Candidates are 12 crystals of space group Amm2. Want formation energy at −1.5518 eV/atom, within 0.1000 eV/atom. r2SCAN in VASP, one at a time. Known from earlier runs: the mean nearest-neighbour distance of each candidate. See the table.

```
candidate	mean nearest-neighbour distance (Å)
Th3Co3SnPb2	2.8054
Zr3SiO8	1.9118
K2PdBr3Cl	2.6435
InAuSn	2.8517
Y5GaN6	2.2150
AlGa3Sb4	2.6578
Cd4TeSeS2	2.6043
PbTiO3	1.9885
TaNb5N6	2.2245
V3B2C	1.8733
Si3Ge2PbC2	2.0947
LiNbO3	1.8800
```

Among crystals of space group Amm2, earlier results link a larger mean nearest-neighbour distance to a higher formation energy in most cases. The choice follows this.

1. First candidate: InAuSn. Formation energy: −0.1895 eV/atom.
2. The value is too high. With a smaller mean nearest-neighbour distance of 2.6043 Å, Cd4TeSeS2 is next and gives −0.6938 eV/atom.
3. Linear estimate for mean nearest-neighbour distance: 2.1834 Å. Y5GaN6 is closest among those left, with 2.2150 Å. Value −1.5789 eV/atom.

Y5GaN6: −1.5789 eV/atom. On target. Finished.